Aim: among 13 crystals that contain palladium, find one with a density of 7.7 g/cm³ (tolerance 0.3 g/cm³). Each candidate is calculated in turn with HISS, using the unnamed plane-wave code. The mean atomic mass of each candidate is already known:

| candidate | mean atomic mass (u) |
|---|---|
| Pd3Ge (I4/mcm) | 98.0 |
| TaPd5 (C2/m) | 118.8 |
| NiCuPd2Sn4 (C2/m) | 101.2 |
| NiCuPd4Sn2 (Pmmm) | 98.2 |
| NiAuPd4Sn2 (Pmmm) | 114.8 |
| NiAgPd4Sn2 (Pmmm) | 103.7 |
| CuPd (CsCl type) | 85.0 |
| PdPt3Si4 (Pm) | 100.5 |
| PdSi (Pnma) | 67.3 |
| TaPd (R-3m) | 143.7 |
| PdSi2 (Pnnm) | 54.2 |
| PdPt2 (I4/mmm) | 165.5 |
| AgPd3 (I4/mmm) | 106.8 |

Guide for the search: among crystals that contain palladium, the mean atomic mass and the density have mostly risen together in earlier results, a higher mean atomic mass going with a higher density.

1. Run 1: TaPd5, with a density of 13.1 g/cm³.
2. Going to a lower mean atomic mass because the value is too high: PdSi, mean atomic mass 67.3 u, result 7.7 g/cm³.

This crystal meets the target of 7.7 g/cm³. Search ended after two runs.